We run UPET with PET-OMat-S on Al2Ga2Sb3As (R3m) and change the strain along [0001] under uniaxial stress until the volume per atom lands on 28.00 Å³, within 0.02 Å³. We can only run calculations at -2.25, -1.5, -0.75 and 0 %, so those are the settings we have to work with.

We start at 0 % and get 28.40 Å³. Right now we are too high. Here the physics helps: stretching a crystal usually gives it more volume. That points us to −1.5 %, which gives 28.14 Å³. We take a linear estimate through the last two runs: about −2.31 %. The nearest available setting, −2.25 %, gives 28.01 Å³. We are within the tolerance now, so we can stop. In total it takes three runs.